Biaxial strain in the (001) plane as a means to set the minimum direct gap of GaIn3P4 (Pmm2)

This section finds the biaxial strain in the (001) plane at which GaIn3P4 (Pmm2) has a minimum direct gap of 0.858 eV, within 0.010 eV. The runs use PBE+D3(BJ) in GPAW. All structures had first been relaxed with PBEsol. The calculations cover only the settings -1.5, 0, +1.5 and +3 %.

The first run, at +3 %, gives 0.574 eV.

Too low a result at the end of the range leaves only one direction open. The first run gave such a result. The next run therefore uses 0 %. It yields 0.825 eV.

The result moved the right way, not far enough. The search goes on to -1.5 %, which gives 0.855 eV.

This lies close enough to the target of 0.858 eV. The search stops after three runs.